# Searching among arsenic-doped crystals for a chosen change in volume per atom

Calculations with PBE in VASP 6.6.1, made one candidate at a time, are used to find which of 11 arsenic-doped crystals reaches a change in volume per atom of 4.1 %, within 0.2 %. For each candidate, the distance to the site's neighbours has already been calculated. Those values are as follows.

| candidate | crystal structure | defect | mean distance to neighbours (Å) |
|---|---|---|---|
| AlGa2B2P5 | R3m | As-doped, cell of 30 atoms | 2.376 |
| ZnCdTeSe | Pmm2 | As-doped, cell of 32 atoms | 2.526 |
| NaAlSi | Cmme | As-doped, −1% biaxial strain in the (110) plane, cell of 24 atoms | 2.639 |
| Sn2TeSe | R-3m | As-doped, cell of 28 atoms | 2.941 |
| NbCu3Se4 | P-43m | As-doped, cell of 32 atoms | 2.451 |
| SiGe3 | P3m1 | As-doped, cell of 36 atoms | 2.548 |
| Cd4Te2SeS | R3m | As-doped, cell of 32 atoms | 2.611 |
| SrAg2Si2 | I4/mmm | As-doped, cell of 25 atoms | 2.418 |
| Si5Ge2SnC4 | P3m1 | As-doped, cell of 36 atoms | 2.395 |
| Ga3SbS4 | I4/mmm | As-doped, cell of 32 atoms | 2.678 |
| C | diamond | As-doped, cell of 54 atoms | 1.786 |

For arsenic-doped crystals, past results indicate that the distance to the site's neighbours and the change in volume per atom tend to move in opposite directions. A larger distance to the site's neighbours therefore points to a smaller change in volume per atom, which informs the next choice. First up is As-doped SrAg2Si2: its change in volume per atom comes out at 1.0 %. The result falls short, pointing to a crystal with a smaller distance to the site's neighbours. We take As-doped C, at 1.786 Å, and obtain 4.0 %. That settles it: this is the crystal that meets the target of 4.1 %.